### Finding a crystal with a chosen maximum zone-centre phonon frequency without LO shift among crystals with the half-Heusler structure

The question in this section is which of 11 crystals with the half-Heusler structure has a maximum zone-centre phonon frequency without LO shift of 270.1 cm⁻¹, to within 6.0 cm⁻¹. The maximum zone-centre phonon frequency without LO shift was calculated one candidate at a time with r2SCAN in GPAW.

The following table lists the known mean atomic mass of each candidate.

```
candidate  mean atomic mass (u)
HfNiSi                    88.42
LiAlGe                    35.52
YPdBi                    134.77
YNiBi                    118.86
ZrCoSb                    90.64
YPtBi                    164.32
AlGaAu                    97.89
NaZnP                     39.78
LiAgSe                    64.59
MgAuSb                   114.35
ZnCuP                     53.30
```

Among crystals with the half-Heusler structure, previous results show that the maximum zone-centre phonon frequency without LO shift is mostly lower where the mean atomic mass is higher, so the choice was guided by the mean atomic mass.

First, AlGaAu was calculated, and the result is 233.3 cm⁻¹. Since the result is too low, I moved to HfNiSi, whose mean atomic mass is lower at 88.42 u, and this gives 307.8 cm⁻¹. The last two results give a linear estimate of about 93.21 u for the mean atomic mass. Among those left, ZrCoSb comes nearest at 90.64 u, and its result is 234.6 cm⁻¹. The closest result obtained was 234.6 cm⁻¹, for ZrCoSb. According to the trend in the results and the guiding rule, a mean atomic mass between 88.42 u and 90.64 u would be needed, but no candidate left to try had a value in that range, and so the search was brought to an end at this point.